This brief looks among 16 crystals of space group R3m for one with a band gap of 1.777 eV, with a tolerance of 0.100 eV. Runs use r2SCAN in GPAW 26.7.0, one candidate at a time. The crystal structures were relaxed beforehand with rev-vdW-DF2.

For guidance, here is the mean atomic mass of each candidate, known beforehand.

| candidate | mean atomic mass (u) |
|---|---|
| WS2 | 82.7 |
| GeTe | 100.1 |
| ZrPbSe3 | 107.1 |
| InPO3 | 38.8 |
| CdSnSeS | 85.5 |
| TiTe2 | 101.0 |
| ScGeSbTe4 | 107.1 |
| BN | 12.4 |
| PbIBr | 138.0 |
| TaC | 96.5 |
| AgPO3 | 37.4 |
| Ga2AsBr | 73.6 |
| SiC | 20.0 |
| GaTe | 98.7 |
| ZrPbSe2S | 97.7 |
| CdGeSe2 | 85.7 |

Within crystals of space group R3m, earlier results link a higher mean atomic mass to a smaller band gap in most cases. I let this steer the search.

1. My first run is for BN. The band gap is 4.631 eV.
2. Above the target, so the next candidate should have a higher mean atomic mass. TaC, at 96.5 u, gives 0.000 eV.
3. Drawing a straight line through the last two points, I expect the target at a mean atomic mass of roughly 64.2 u. I pick Ga2AsBr (73.6 u) and get 1.427 eV.
4. Too low. I pick InPO3, with a lower mean atomic mass of 38.8 u, and get 1.369 eV.
5. The result of InPO3 moved away from the target, against the rule of thumb, so the mean atomic mass is not all that counts. Since the value falls short, I move to a lower mean atomic mass and choose SiC (20.0 u). The result is 1.748 eV.

The result is close enough to 1.777 eV. I take this crystal as the answer.